The aim here is to identify, among 11 crystals of three elements, a crystal whose maximum zone-centre phonon frequency without LO shift equals 130.74 cm⁻¹ within 30.00 cm⁻¹. Candidates are calculated one after another with PET-MAD-S 1.6 in UPET. For each candidate, the bulk modulus has been determined in earlier calculations. These values are collected below.

```json
[
  {"candidate": "ZnCdTe2 (R3m)", "bulk modulus (GPa)": 41.9},
  {"candidate": "KHCl2 (I4/mcm)", "bulk modulus (GPa)": 17.5},
  {"candidate": "K6ZnTe4 (P6_3mc)", "bulk modulus (GPa)": 16.2},
  {"candidate": "Zr3Si3N8 (R-3m)", "bulk modulus (GPa)": 246.4},
  {"candidate": "Mg3GaP (Pm-3m)", "bulk modulus (GPa)": 45.3},
  {"candidate": "Al6PN5 (P3m1)", "bulk modulus (GPa)": 163.4},
  {"candidate": "BaSrBi (I4/mmm)", "bulk modulus (GPa)": 23.7},
  {"candidate": "Ta2NbC3 (Immm)", "bulk modulus (GPa)": 244.0},
  {"candidate": "SiSnPb3 (R3m)", "bulk modulus (GPa)": 39.5},
  {"candidate": "Al4GaSb5 (I-4)", "bulk modulus (GPa)": 50.5},
  {"candidate": "TaNb2N3 (R32)", "bulk modulus (GPa)": 260.2}
]
```

For crystals of three elements, earlier results suggest that a higher bulk modulus usually accompanies a higher maximum zone-centre phonon frequency without LO shift, and the candidates are chosen with this in mind.

1. The first calculation, for Al4GaSb5, gives a maximum zone-centre phonon frequency without LO shift of 307.37 cm⁻¹.
2. The result lies above the target. A candidate with a lower bulk modulus is therefore selected, namely K6ZnTe4, at 16.2 GPa, and its calculation yields 158.05 cm⁻¹.

Accordingly, this is the crystal that was looked for, and no further candidates need be examined.